Dependence of the volume per atom of Al2GaInSbAsP2 (Cm) on biaxial strain in the (010) plane

The biaxial strain in the (010) plane at which Al2GaInSbAsP2 (Cm) has a volume per atom of 23.515 Å³ (tolerance 0.040 Å³) is determined from a series of PBEsol calculations with VASP 6.6.1. Calculations are available only at -3, -2, -1 and 0 %.

Starting at 0 %, the value obtained is 24.132 Å³.

It is known that stretching a crystal usually gives it more volume. As the value so far is too high, the search continued with −1 %. The result was 23.821 Å³.

A straight line through the last two results puts the target near −2.0 %. At −2 %, the nearest setting available, the value is 23.529 Å³.

This meets the target within the tolerance. No further runs were made.